Which of 9 crystals that contain sulfur has a minimum direct gap of 1.00 eV, within 0.07 eV? The minimum direct gap is calculated for one candidate at a time, with r2SCAN+rVV10 in VASP 6.6.1. Earlier calculations give the mean nearest-neighbour distance for every candidate. These values are listed here.

```
candidate   structure  mean nearest-neighbour distance (Å)
HfSnS4          P-3m1                                 2.55
Zn2SeS          P-4m2                                 2.37
Zr2SN2          P-3m1                                 2.27
Sn4TeS7           R3m                                 2.63
MoS2              R3m                                 2.40
Pb4P2Te2S5       R-3m                                 2.84
Zn4SeS3         P-43m                                 2.34
MgCd2S3          Immm                                 2.65
GeSb2Te2S2        R3m                                 2.79
```

Known trend for crystals that contain sulfur: as mean nearest-neighbour distance rises, minimum direct gap mostly falls. The choice of candidates follows this. First: Pb4P2Te2S5. Result: 0.28 eV. That is too low. Next comes a crystal with a smaller mean nearest-neighbour distance: MgCd2S3, at 2.65 Å. It gives 1.21 eV. The value is too high, so the search moves to a larger mean nearest-neighbour distance. GeSb2Te2S2 has 2.79 Å, and its result is 0.97 eV. This is the crystal the search was for. The search ends.